I looked for one of 8 films that contain cadmium with an electron affinity of 4.195 eV within 0.030 eV, calculating the candidates one by one with r2SCAN+D4 in VASP. The structures had already been relaxed with PBE before any of these calculations.

The candidates' band gaps, from calculations done earlier, are set out in this table:

```json
[
  {"candidate": "MgCd2Te3(11-20)", "crystal structure": "P3m1", "film": "9.3 Å", "band gap (eV)": 2.124},
  {"candidate": "Cd2SeS(11-20)", "crystal structure": "P3m1", "film": "8.6 Å", "band gap (eV)": 2.080},
  {"candidate": "Cd5Se2S3(11-20)", "crystal structure": "R-3m", "film": "4.0 Å", "band gap (eV)": 1.391},
  {"candidate": "CdO(110)", "crystal structure": "zinc blende", "film": "5.5 Å", "band gap (eV)": 1.067},
  {"candidate": "HgCdSe2(11-20)", "crystal structure": "P3m1", "film": "8.8 Å", "band gap (eV)": 1.354},
  {"candidate": "Cd3Te2Se(010)", "crystal structure": "Imm2", "film": "20.6 Å", "band gap (eV)": 1.285},
  {"candidate": "CdSe(110)", "crystal structure": "zinc blende", "film": "11.0 Å", "band gap (eV)": 1.589},
  {"candidate": "Cd2HgTe3(100)", "crystal structure": "I-4m2", "film": "4.7 Å", "band gap (eV)": 1.749}
]
```

For films that contain cadmium, previous results suggest that where the band gap is larger, the electron affinity is mostly smaller. I let that guide the search.

First up was Cd3Te2Se(010), at 4.335 eV.

Being above the target, this pointed towards a larger band gap, so I took Cd5Se2S3(11-20) next, with a band gap of 1.391 eV, and got 4.207 eV.

So the answer is Cd5Se2S3(11-20), at 4.207 eV, found in two runs.